Calculations with PBEsol, performed in VASP 6.6.1, are used to determine the strain along [110] under uniaxial stress at which K2SrNiN6O12 (Fm-3) attains a volume per atom of 12.72 Å³, within 0.01 Å³. The setting can take only the values -1.5, 0, +1.5 and +3 %, and no others are available for calculation.

A first calculation at 0 % gives a value of 12.78 Å³. At this stage the result was too high. It is known that stretching a crystal usually gives it more volume. Accordingly, the search moved to -1.5 %, where the calculated value was 12.72 Å³. As this is within the tolerance of the target value, no further runs were made. The search required two runs.